Goal for ZrHfTiGeO8 (I-4): find the strain along [001] under uniaxial stress at which its volume per atom reaches 10.42 Å³, within 0.01 Å³. We calculate this with PBEsol in GPAW 26.7.0. The available settings are limited to -1.5, -0.75, 0, +0.75 and +1.5 %, and the answer must be sought among these.

Run 1 at 0 % gives 10.46 Å³. With the value too high and knowing that stretching a crystal usually gives it more volume, we step over to -0.75 %. That run gives 10.42 Å³. That matches 10.42 Å³ within the tolerance. Search finished.